Finding the share of Sn replaced by Pb that gives Sn2SeS (single layer) the mean nearest-neighbour distance I want

To find the share of Sn replaced by Pb at which Sn2SeS (single layer) has a mean nearest-neighbour distance of 2.713 Å (within 0.005 Å), I ran a series of PBEsol calculations with VASP. The choice is restricted to 0, 25, 50, 75 and 100 %, since those are the only settings at which runs can be made.

A first calculation at 75 % comes out at 2.696 Å.
The value is below the target. With only one run there is no way to know which direction helps, so a second calculation at 50 % follows and yields 2.667 Å.
A linear estimate from the last two results points to roughly 90 %. Running at 100 %, the nearest setting to that, gives 2.714 Å.
The result is within the tolerance, which ends the search after three runs.